The search for a specified band gap among crystals of space group Pm that contain nitrogen

The task is to find, among 15 crystals of space group Pm that contain nitrogen, a crystal whose band gap is 0.816 eV, with a tolerance of 0.100 eV. Each candidate is calculated in turn using MS2 in VASP. The geometries were not relaxed with the method used here but beforehand with PBE.

The mean atomic mass of each candidate is known already. The values are these:

<table>
<tr><th>candidate</th><th>mean atomic mass (u)</th></tr>
<tr><td>Hf2Ti2CN</td><td>80</td></tr>
<tr><td>ZrSi2GeSn2N8</td><td>41</td></tr>
<tr><td>Ti2Ta2CN</td><td>81</td></tr>
<tr><td>Si5GeN8</td><td>23</td></tr>
<tr><td>Si3Pb3N8</td><td>58</td></tr>
<tr><td>Ti2Nb2CN</td><td>51</td></tr>
<tr><td>ScAl2InN4</td><td>34</td></tr>
<tr><td>Ga3InN4</td><td>48</td></tr>
<tr><td>Zr3Si2GeN8</td><td>37</td></tr>
<tr><td>Ti3Si3N8</td><td>24</td></tr>
<tr><td>Ti2Mo2CN</td><td>52</td></tr>
<tr><td>Ti2V2CN</td><td>37</td></tr>
<tr><td>Zr3Si3N8</td><td>34</td></tr>
<tr><td>Ga2In2SbN3</td><td>67</td></tr>
<tr><td>Si3Ge3N8</td><td>30</td></tr>
</table>

Within crystals of space group Pm that contain nitrogen, earlier calculations suggest that a higher mean atomic mass usually comes with a smaller band gap. That tendency guides which candidate is tried next.

1. We start with ZrSi2GeSn2N8. Its band gap is 1.541 eV.
2. Since the value exceeds the target, the next candidate should have a higher mean atomic mass. This is Ti2Nb2CN, at 51 u, which yields 0.000 eV.
3. Assuming a straight line through the last two results gives an estimated mean atomic mass of 46 u. Of the candidates still open, Ga3InN4, with 48 u, is closest. It gives 0.810 eV.

This crystal is therefore the one we were looking for, and no further candidates need checking.